The task is to identify, from 14 crystals of the CsCl type, a crystal whose density equals 8.0 g/cm³ within 0.4 g/cm³. I proceed candidate by candidate, calculating the density with PBEsol in CP2K.

The table below gives the mean atomic mass of every candidate, which was known before the search began.

```
candidate  mean atomic mass (u)
HfRu                      139.8
AlNi                       42.8
MnHg                      127.8
YIn                       101.9
LiPd                       56.7
TaRu                      141.0
ZnCu                       64.5
TiMo                       71.9
ZnAg                       86.6
MnZn                       60.2
MgSc                       34.6
ZnPd                       85.9
MgIn                       69.6
ZnIn                       90.1
```

Earlier results for crystals of the CsCl type show that those with a higher mean atomic mass mostly have a higher density. I use this to guide the choice of the next candidate. The first candidate is ZnCu, with a density of 8.6 g/cm³. As the value is too high, I went on to MnZn, whose mean atomic mass of 60.2 u is lower. The calculation gives 7.7 g/cm³. With this, I have found the crystal sought. The search took two runs.